**A target formation energy among crystals that contain europium**

Which of 13 crystals that contain europium has a formation energy of -0.579 eV/atom, within 0.100 eV/atom? We calculate the formation energy candidate by candidate with MACE-MPA-0 in MACE 0.3.16. Before the search starts, we list the volume per atom of each candidate from earlier calculations.

```
candidate	structure	volume per atom (Å³)
EuS	rock salt	25.1
Eu2Al3Ga	R-3m	21.8
BaEuTi2O6	P4/mmm	12.7
Eu2Al5GaPt2	Amm2	20.1
EuGd2O3	Imm2	19.8
EuNbO3	cubic perovskite	13.6
Eu2Rh4Si3As	Amm2	17.8
EuTiO3	cubic perovskite	12.2
EuAlGe	P-6m2	23.6
EuOs4Sb12	Im-3	24.5
La3Eu3Ga2O10	Fmm2	14.3
EuRh2As2	I4/mmm	19.9
EuZnTe2	R-3m	29.8
```

Earlier results for crystals that contain europium show that those with a larger volume per atom mostly have a higher formation energy. This guides the choice of the next candidate. The search opens with EuNbO3. Its formation energy is -2.878 eV/atom. To raise the result, we pick EuAlGe, whose volume per atom is larger at 23.6 Å³. The calculation gives -0.557 eV/atom. With -0.557 eV/atom, EuAlGe reaches the target of -0.579 eV/atom. We stop after two runs.